Goal: among 10 crystals that contain zinc, one with a band gap of 1.4 eV, within 0.1 eV. I run LAK in VASP on the candidates one after the other. Before these runs, the structures were relaxed with PBEsol.

For each candidate I already have the mean atomic mass:

| candidate | structure | mean atomic mass (u) |
|---|---|---|
| Zn2Hg4Te3Se3 | Pm | 129.40 |
| ZnP4 | P4_12_12 | 37.86 |
| Zr6ZnNi | Pm-3 | 83.93 |
| Zn2BeCu3 | P-3m1 | 55.07 |
| Mn4ZnCdO8 | F222 | 37.54 |
| Zn3TeSeS | Imm2 | 72.46 |
| Zn4HgSe2S3 | R3m | 71.62 |
| ZnHg4Se5 | R3m | 126.26 |
| Mg4ZnCdO6 | Cm | 30.92 |
| Zn6As3P | R-3m | 64.80 |

Among crystals that contain zinc, a higher mean atomic mass has mostly gone with a smaller band gap in earlier results, so I let that guide the choice.

First run: Mg4ZnCdO6, with a band gap of 3.0 eV. Above target. Next candidate: Zr6ZnNi, mean atomic mass 83.93 u, which is higher. It gives 0.0 eV. A straight line through the last two results puts the target at a mean atomic mass of about 59.19 u. Among those left, Zn2BeCu3 comes nearest (55.07 u), and it gives 0.0 eV. Below target. Next candidate: Mn4ZnCdO8, mean atomic mass 37.54 u, which is lower. It gives 1.4 eV. Mn4ZnCdO8 meets the target with 1.4 eV, after four runs.